We run VASP with PBEsol on Zn2Hg4Te3Se3 (Pm) and change the share of Se replaced by S until the density lands on 7.11 g/cm³, within 0.01 g/cm³. The settings we can actually compute are 0, 33.3, 66.7 and 100 %, and that is the full list.

Running first at 66.7 %, we get 7.18 g/cm³.

That lands above the target. To see which way to go, we run a second time at 100 % and get 7.11 g/cm³. We now hit 7.11 g/cm³ within the tolerance, which finishes the search after two runs.